Progress report: biaxial strain in the (010) plane and the band gap of RuSbAs (Pmn2_1)

The aim of this search is the biaxial strain in the (010) plane that brings the band gap of RuSbAs (Pmn2_1) to 0.369 eV within 0.009 eV. All runs use mBJ in VASP. The starting point was a set of structures relaxed earlier with PBE. I have set up calculations at -2, -1, 0 and +1 % only. Settings between these values are not possible.

My first calculation was at 0 %. The result is 0.254 eV. That is too low, but from one run I cannot yet say which way the setting should change. A second run at -1 % gives 0.312 eV. Fitting a line to the last two runs puts the target at about -2.0 %, so I went to -2 % as the nearest setting. It gives 0.370 eV. Since this is within the tolerance, no further runs were needed.